**The pressure at which Li5BrCl4 (I4/mmm) reaches a target mean nearest-neighbour distance**

For Li5BrCl4 (I4/mmm), we search for the pressure that gives a mean nearest-neighbour distance of 2.40 Å, within 0.01 Å, using PW91 as implemented in VASP. We compute this quantity only at 0, 4, 8, 12 and 16 GPa.

The search begins at 4 GPa, which yields 2.46 Å. Because pressure usually brings the atoms closer together and the present value is too high, we choose 12 GPa as the next setting. It gives 2.37 Å. From a linear estimate, the target lies at about 9.3 GPa. The nearest setting we can use is 8 GPa, and it yields 2.41 Å. The result meets the tolerance, and no further runs are needed.

For reference, the table below gives each run in chronological order.

| pressure (GPa) | mean nearest-neighbour distance (Å) |
|---|---|
| 4 | 2.46 |
| 12 | 2.37 |
| 8 | 2.41 |